## Matching a target mean nearest-neighbour distance within crystals that contain tantalum

The task is to find, among 11 crystals that contain tantalum, one with a mean nearest-neighbour distance of 2.232 Å ± 0.020 Å. The candidates are calculated one after another with SCAN in GPAW.

The search is guided by the mean atomic mass, which is known for all candidates:

```
candidate         structure  mean atomic mass (u)
TaRuGe                P-6m2                   118
TaC               rock salt                    96
TaGe               P6_3/mmc                   127
TaAlRu2             Heusler                   103
TaS4                 P4/mcc                    62
TaW2Mo                 Pmmm                   161
BaTaNO2              P4/mmm                    73
KTaO3      cubic perovskite                    54
TaAs                 I4_1md                   128
TaNbAsP                Imm2                    95
TaVW2                  Pmmm                   150
```

Among crystals that contain tantalum, earlier results show a common trend: the higher the mean atomic mass, the larger the mean nearest-neighbour distance, in most cases. This trend directs the search. We start with TaGe, which gives 2.518 Å. Since the value exceeds the target, we turn to a crystal with a lower mean atomic mass, BaTaNO2 (73 u). Its result is 2.220 Å. The search ends here after two runs: this crystal meets the target.